On locating a prescribed transverse speed of sound among crystals of space group Fd-3m

It is asked which of 12 crystals of space group Fd-3m has a transverse speed of sound of 3.5 km/s, within 0.1 km/s. The transverse speed of sound is calculated with r2SCAN in the unnamed plane-wave code for one candidate at a time.

The candidates are listed below together with their mean atomic mass, which is already known.

```
candidate  mean atomic mass (u)
SnS2                      60.94
LiZn                      36.16
LiGa                      38.33
VAgO3                     41.36
Pd                       106.42
TaAgO3                    67.36
Co                        58.93
LiReO4                    42.86
Nb                        92.91
AgNbO3                    49.75
TiO2                      26.62
LiAl                      16.96
```

Earlier results for crystals of space group Fd-3m show that those with a higher mean atomic mass mostly have a lower transverse speed of sound. This is used to guide the choice of candidates.

The first candidate is LiReO4, for which a transverse speed of sound of 1.5 km/s is obtained. To raise the result, a crystal with a lower mean atomic mass is required, and LiAl, with 16.96 u, is selected. It gives 4.8 km/s. From a straight line through the two most recent results, a mean atomic mass of about 27.16 u is expected to meet the target. The next candidate is TiO2, whose mean atomic mass of 26.62 u comes closest, and the result is 3.2 km/s. After three runs, the search was ended without a match. On the basis of the results obtained and the rule that guided the search, the wanted crystal would be expected to have a mean atomic mass between 16.96 u and 26.62 u, but none of the untried candidates falls in that interval. The closest result was obtained for TiO2, with 3.2 km/s.